## Pressure as a control on the minimum direct gap of RbK2BiCl6 (Fm-3m)

We ask at which pressure the minimum direct gap of RbK2BiCl6 (Fm-3m) reaches 4.889 eV, within 0.005 eV, and answer this with calculations using HSE06 in VASP. The structures we use had previously been relaxed with a different method, PBEsol. We restrict the runs to 0, 1.5, 3 and 4.5 GPa, and no intermediate settings are computed.

At 0 GPa, the first calculation yields 4.937 eV. With the first run at the edge of the range and its value too high, every remaining candidate lies on one side. The search turns to 3 GPa and obtains 4.887 eV. This is within the tolerance of the target value, so the search ends.